## Finding the biaxial strain in the (001) plane that gives Fe5Co3Ni2 (Cmmm) a target maximum atomic spin moment

Target: a maximum atomic spin moment of 2.473 μB for Fe5Co3Ni2 (Cmmm), within 0.005 μB. The setting varied is biaxial strain in the (001) plane, and each run is carried out with PBEsol in VASP. Calculations can be carried out only at -1, 0, +1 and +2 %, so any answer is restricted to these settings.

We start at 0 %, which gives 2.516 μB. The value is above the target. With only one point, the direction is not yet known, so the next run is at +2 %, giving 2.580 μB. The last two runs, joined by a straight line, point to about -1.3 %. Running at the nearest available setting, -1 %, gives 2.473 μB. That is within the tolerance of the target value, and no further runs are needed.